Which pressure gives GaGe2SbTe5 (P3m1) a volume per atom of 26.7 Å³, within 0.1 Å³? Calculations with rev-vdW-DF2, carried out in VASP 6.6.1, settle this. No settings other than 0, 1, 2, 3 and 4 GPa can be run.

A first run at 0 GPa gives 28.4 Å³. Because pressure lowers the volume per atom, the search can respond to a value that is too high in a definite way. It continues with 1 GPa. That run gives 27.7 Å³. Fitting a straight line through the last two runs suggests about 2.4 GPa. At 2 GPa, the nearest available setting, the value is 27.2 Å³. A straight line through the last two runs reaches the target at about 3.0 GPa. The nearest available setting is 3 GPa, which gives 26.7 Å³. This lies within the tolerance of the target, and the search ends.

The complete sequence of runs is given in the table that follows.

| pressure (GPa) | volume per atom (Å³) |
|---|---|
| 0 | 28.4 |
| 1 | 27.7 |
| 2 | 27.2 |
| 3 | 26.7 |